The aim is to find the pressure at which the mean nearest-neighbour distance of Rb2MnTe2 (Ibam) reaches 3.02 Å, to within 0.01 Å. This is determined from calculations with PBEsol in GPAW 26.7.0. Results can only be obtained for 0, 2, 4 and 8 GPa.

Starting at 0 GPa, the result is 3.09 Å.

At this stage the result is too high. It is known that pressure usually brings the atoms closer together, so the search moved to 2 GPa, which gave 3.02 Å. This meets the target within the tolerance, so the search is complete after two runs.